Which thickness of a film with (110) faces gives ZnO (zinc blende) an electron affinity of 4.74 eV, within 0.01 eV? Runs with PBE+D4 in CP2K 2026.2 settle this. All structures were first relaxed using PBE. Restrict the search to 6.5, 8.2, 9.8 and 11.5 Å, since these are the only settings at which runs can be carried out.

A first calculation at 6.5 Å yields 4.65 eV. Since the first run was already at an end of the range and came out too low, all remaining settings lie on one side. 9.8 Å is next and gives 4.86 eV.

The results at 6.5 Å and 9.8 Å bracket the target. At 8.2 Å, between them, we obtain 4.74 eV. This meets the target: at 8.2 Å the value is 4.74 eV, against 4.74 eV, after three runs.

All the runs mentioned so far are given in the table below, in the order of calculation.

```
thickness (Å)  electron affinity (eV)
6.5                              4.65
9.8                              4.86
8.2                              4.74
```